Calculations with PBE in GPAW 26.7.0 were run on one candidate at a time to find which of 10 crystals that contain nitrogen had a density of 8.09 g/cm³, within 0.30 g/cm³.

Each candidate is listed below with its mean atomic mass, which was known before the search.

| candidate | mean atomic mass (u) |
|---|---|
| Ti2MoN3 (P-3m1) | 38.95 |
| HfSi4GeN8 (I-4) | 33.97 |
| HfGe5N8 (I-4) | 46.69 |
| B6As2PN3 (P31m) | 23.97 |
| NbCrW3N5 (P3m1) | 76.65 |
| LiPN2 (I-42d) | 16.48 |
| Nb4N3 (I4/mmm) | 59.09 |
| YAl2N3 (Cmcm) | 30.82 |
| Al4SbPN2 (P3m1) | 36.08 |
| Hf2TiC2N (I4mm) | 73.81 |

Earlier results for crystals that contain nitrogen showed that those with a higher mean atomic mass mostly had a higher density. This guided the choice of candidates. Starting with YAl2N3, the result was 4.65 g/cm³. To bring the value up toward the target, HfGe5N8 was taken next for its higher mean atomic mass of 46.69 u. The result was 6.24 g/cm³. A straight line through the last two results put the target at a mean atomic mass of about 65.16 u. Of the remaining candidates, Nb4N3 came nearest, with 59.09 u, and it gave 8.25 g/cm³. This crystal met the tolerance, and the search ended with it. In total, three runs were made.